To find a minimum direct gap of 2.9 eV, within 0.1 eV, among 11 crystals that contain nitrogen, I ran PBE calculations in the unnamed plane-wave code for one candidate after another.

For each candidate, the mean nearest-neighbour distance from earlier calculations is as follows.

| candidate | mean nearest-neighbour distance (Å) |
|---|---|
| ZrSi4GeN8 (Pm) | 1.772 |
| Sc3InN4 (Cmmm) | 2.253 |
| ScAl3Ga2N6 (Cm) | 1.933 |
| Sc3AlN4 (P4/mmm) | 2.132 |
| Al2InN3 (Cmc2_1) | 1.951 |
| YSc5In2N8 (R3m) | 2.289 |
| Sc2Al3BN6 (Cm) | 1.828 |
| ScAlIn2N4 (Cm) | 2.020 |
| Al3BN4 (Cmc2_1) | 1.740 |
| Al2InBN4 (P3m1) | 1.801 |
| ScInN2 (P4/mmm) | 2.299 |

The choice of the next candidate is guided by earlier results for crystals that contain nitrogen, in which a larger mean nearest-neighbour distance mostly coincided with a smaller minimum direct gap.

The first candidate is ScInN2, with a calculated minimum direct gap of 0.7 eV.

The value is too low. Moving to a smaller mean nearest-neighbour distance, the next candidate was ScAl3Ga2N6, with 1.933 Å, and it gave 3.0 eV.

This crystal is accordingly the one that was being looked for, and no further candidates need to be examined.